Finding the right biaxial strain in the (10-10) plane for a chosen density in MoSiC2 (R3m)

The aim here is to find the biaxial strain in the (10-10) plane at which MoSiC2 (R3m) has a density of 5.307 g/cm³, give or take 0.020 g/cm³, using calculations with PBE in VASP. Any answer has to come from a short list, since runs are available at -2.4, -1.2, 0, +1.2 and +2.4 % and nowhere in between.

The opening run is made at 0 % and returns 5.240 g/cm³. So far the value is too low. Since stretching a crystal usually lowers its density, the next setting to try is −2.4 %, which gives 5.393 g/cm³. A straight line through the last two runs reaches the target at about −1.1 %. The nearest available setting is −1.2 %, which gives 5.319 g/cm³. Close enough to the target of 5.307 g/cm³, that result ends the search.

The table that follows brings together every run mentioned so far, in the order in which it was made.

| strain (%) | density (g/cm³) |
|---|---|
| 0 | 5.240 |
| −2.4 | 5.393 |
| −1.2 | 5.319 |